The question was at which biaxial strain in the (0001) plane the volume per atom of NiRu (R-3m) reached 12.81 Å³, within 0.03 Å³. It was answered with CHGNet 0.3.0 calculations in the chgnet package. Runs were available for 0, +1.2, +2.4 and +3.6 %, and only for these.

At +2.4 %, the starting point, the result was 12.99 Å³.

It is known that stretching a crystal usually gives it more volume. With the value too high, +1.2 % was chosen next and gave 12.82 Å³. The target was reached at +1.2 %, with 12.82 Å³. The search took two runs.